### Setting share of Ga replaced by Al so that BaSrGa8 (C2/m) has the wanted transverse speed of sound

Which share of Ga replaced by Al gives BaSrGa8 (C2/m) a transverse speed of sound of 2.55 km/s, within 0.04 km/s? Each run is a MACE-MPA-0 calculation in MACE 0.3.16. Runs are limited to 12.5, 50, 87.5 and 100 %.

At 12.5 % the calculation gives 2.17 km/s. With the first run at one end of the range and its value too low, there is only one direction left to search. 87.5 % comes next and yields 2.86 km/s. Drawing a straight line through the last two results gives about 54 %. 50 % is the nearest setting and yields 2.53 km/s. That lies close enough to the target of 2.55 km/s, and the search stops here after three runs.